Which biaxial strain in the (100) plane yields the wanted mean nearest-neighbour distance for CdZnS2 (Ima2)

Task: find the biaxial strain in the (100) plane at which the mean nearest-neighbour distance of CdZnS2 (Ima2) reaches 2.337 Å, within 0.003 Å. Calculations with Stillinger-Weber in LAMMPS 22 Jul 2025 answer this. The available settings are -4.5, -3, -1.5 and 0 %, and nothing in between can be run.

Run one: 0 %, giving 2.390 Å. The value so far is too high. Since stretching a crystal usually moves its atoms apart, the next setting is -3 %. It gives 2.355 Å. By a linear estimate, the target lies near -4.5 %. The next run uses the nearest setting, -4.5 %, and returns 2.337 Å. Close enough to 2.337 Å. The search stops after three runs.